### Screening films that contain tin by ionisation energy

Search over 16 films that contain tin for an ionisation energy of 8.3 eV, within 0.1 eV. One PBEsol calculation per candidate, run in VASP. From earlier calculations, the mean nearest-neighbour distance of each candidate is known:

```
candidate          crystal structure                    film  mean nearest-neighbour distance (Å)
Sn2SeS(11-20)                   R-3m                   8.3 Å                               2.6710
MgSnAs2(110)                   I-42d                   4.3 Å                               2.5347
Si2GeSnC2(11-20)                P3m1                   5.2 Å                               1.9690
HfSnO4(100)                     Cmmm                  13.5 Å                               2.0219
Sn3N4(0001)                   P6_3/m                   8.6 Å                               2.0113
Sr2TiSnO6(100)                  I4/m                   5.6 Å                               2.0056
GeSnTeS(11-20)                   R3m                   4.1 Å                               2.5582
Mg2ZnSnO4(110)                  I4mm                   8.7 Å                               2.0027
SnSO(001)                      P2_13                  11.5 Å                               2.1673
ZnSnO3(001)                     C2/m                  17.7 Å                               1.9534
SnO2(001)                          –  8 Å, Sn at the surface                               2.0088
ZnSnAs2(110)                   I-42d                  10.3 Å                               2.4845
SnSiO4(110)                   C222_1                   5.1 Å                               1.7085
SnF2(001)                   P4_12_12                  12.4 Å                               2.0888
Cd2SnPb2S5(11-20)                R3m                   8.0 Å                               2.5828
CdSnSb2(11-20)                  P3m1                   9.2 Å                               2.7688
```

Earlier results for films that contain tin show that those with a larger mean nearest-neighbour distance mostly have a lower ionisation energy. This guides the choice of the next candidate.

1. The search starts at CdSnSb2(11-20), which gives an ionisation energy of 4.6 eV.
2. Below target. Next is SnSiO4(110), with a smaller mean nearest-neighbour distance of 1.7085 Å: 8.3 eV.

This crystal is the one that was looked for, and the search ends.